This search runs through 11 crystals of four elements one by one. It stops at a mean nearest-neighbour distance of 2.9732 Å, within 0.0700 Å. All calculations use rVV10 in the unnamed plane-wave code. The table below gives the known mean atomic mass of each candidate.

| candidate | structure | mean atomic mass (u) |
|---|---|---|
| TeH4CN2 | P2_1/c | 21.46 |
| TaSn2BiO6 | Pmm2 | 72.33 |
| W2Mo2Se3S5 | P3m1 | 79.73 |
| GaGe2SbTe5 | P3m1 | 108.30 |
| Ca2TiSnO6 | P4mm | 34.27 |
| ZrTi3Se4S4 | Cm | 56.58 |
| Zr4Te3Se3S2 | P3m1 | 87.39 |
| Hf3Si4Ge4C3 | R3m | 69.60 |
| Cd3SnTe2Se2 | Pm | 108.64 |
| H4CSN2 | Pmc2_1 | 9.51 |
| TiSn3Se3S5 | P3m1 | 66.77 |

For crystals of four elements, mean atomic mass and mean nearest-neighbour distance tend to rise together. Earlier results show a higher mean atomic mass mostly paired with a larger mean nearest-neighbour distance. This steers the choice.

First up: Zr4Te3Se3S2, with a calculated mean nearest-neighbour distance of 2.7462 Å. The value lies below the target. A candidate with a higher mean atomic mass is needed. GaGe2SbTe5, at 108.30 u, gives 2.9650 Å. This crystal fits the requirement. No further candidates are needed.